The aim was to identify, among 15 films that contain zinc, a crystal whose band gap equals 1.8 eV to within 0.1 eV. Calculations at the PBEsol level were run with VASP for one candidate at a time. The candidates are listed below together with their mean nearest-neighbour distance, taken from earlier calculations.

| candidate | crystal structure | film | mean nearest-neighbour distance (Å) |
|---|---|---|---|
| ZnCdO2(010) | Pmc2_1 | 18.0 Å | 2.0107 |
| ZnCu2(100) | I4/mmm | 5.3 Å | 2.4411 |
| ZnCdSe2(010) | Cm | 4.1 Å | 2.4216 |
| Mg2ZnSnO4(110) | – | 8 Å, Sn at the surface | 2.1048 |
| ZnSnBi2(11-20) | R3m | 9.2 Å | 2.7704 |
| ZnHg2Te2S(010) | Imm2 | 4.4 Å | 2.5290 |
| HfZn2SnO6(010) | P2_1/c | 8.0 Å | 1.9559 |
| Zn3Ag2(10-10) | – | 12 Å, Ag at the surface | 2.6523 |
| Mg4ZnO5(110) | I4/mmm | 6.3 Å | 2.0957 |
| LuZnInNi(110) | F-43m | 4.6 Å | 2.5982 |
| Mg2ZnO3(010) | Immm | 6.3 Å | 2.0988 |
| ZrZnO3(11-20) | R3c | 5.3 Å | 1.9507 |
| ZnHgSeS(11-20) | P3m1 | 8.0 Å | 2.3823 |
| MgZn2CdS4(11-20) | R3m | 9.8 Å | 2.3287 |
| Mg3ZnCd2Te6(010) | Cm | 20.4 Å | 2.7135 |

Among films that contain zinc, a larger mean nearest-neighbour distance has mostly been found together with a smaller band gap in earlier results. The choice of the next candidate is guided by this.

The search was started with Zn3Ag2(10-10). Its band gap was found to be 0.0 eV.

Since the last result was too low, a candidate with a smaller mean nearest-neighbour distance was taken. For Mg2ZnSnO4(110) (2.1048 Å), 1.8 eV was obtained.

The target of 1.8 eV is thus met within the tolerance, and the search is concluded after two runs.